This entry searches for the share of In replaced by Al at which In2O3 (R-3c) has a band gap of 3.937 eV, within 0.300 eV. All runs use LDA in CP2K 2026.2. Runs are available only at 0, 25, 50, 75 and 100 %.

Starting at 0 % gives 1.099 eV.

The first run sat at an extreme setting and came out too low. That leaves settings on one side only. 50 % is next. It gives 2.449 eV.

That step was too small. The next run goes further, to 100 %. It gives 6.386 eV.

A straight line through the two latest runs meets the target at about 69 %. At 75 %, the nearest setting, the run gives 3.729 eV.

3.729 eV at 75 % is close enough to 3.937 eV. The search ends after four runs.

All runs are listed below in the order in which they were made.

\begin{tabular}{lr}
\hline
share replaced (\%) & band gap (eV) \\
\hline
0 & 1.099 \\
50 & 2.449 \\
100 & 6.386 \\
75 & 3.729 \\
\hline
\end{tabular}